## Band gap of MoS2 (R3m) as a function of number of layers

The aim is to set the number of layers so that MoS2 (R3m) reaches a band gap of 1.85 eV, to within 0.06 eV. Calculations with LDA in SIESTA are used for this. Calculations can be run at 1, 2, 3 and 4 layers, and at no other setting.

We start at 2 layers. The result is 1.13 eV. The result lies below the target, and one run gives no direction. So we also run at 4 layers, which gives 0.76 eV. This is worse, not better. So we switch to the other side, at 1 layer. There the value is 1.87 eV. The target is met, so the search finishes.